To identify a crystal with an elastic constant C44 of 112.31 GPa (tolerance 4.00 GPa) among 12 crystals that contain carbon, SevenNet-0 calculations were run in SevenNet for one candidate at a time.

Earlier calculations had given the formation energy of every candidate. These values are collected in the following table.

```
candidate  structure  formation energy (eV/atom)
Mg6Cd2CN      P4/mmm                     -0.1032
ErTaC2          R-3m                     -0.6344
Si7GeC8          R3m                     -0.1924
Zr2NbCN2       P-3m1                     -1.2058
TiTaNbC3       P-3m1                     -0.7245
ZrVCN            R3m                     -0.9721
ZrTaCN          R-3m                     -1.0865
TiTaCr2C2       P4mm                     -0.5302
CrInCN        P4/mmm                      0.6117
Ta6CN2         P-31m                     -0.8068
VSiC2           P3m1                     -0.0021
Ti4C3N         Pm-3m                     -1.1659
```

The choice was guided by earlier results for crystals that contain carbon, in which a higher formation energy mostly went with a lower elastic constant C44.

The initial candidate, Mg6Cd2CN, gave an elastic constant C44 of 26.62 GPa. As the last result was too low, the search moved to a lower formation energy and took Ti4C3N (-1.1659 eV/atom), giving 138.94 GPa. A straight line through the last two results placed the target at a formation energy of about -0.9139 eV/atom. Of the remaining candidates, ZrVCN came closest (-0.9721 eV/atom) and gave 62.77 GPa. According to a linear estimate, the target corresponded to a formation energy of about -1.0981 eV/atom. The next candidate was ZrTaCN (-1.0865 eV/atom), which gave 109.91 GPa. With this result, the crystal that was looked for had been found.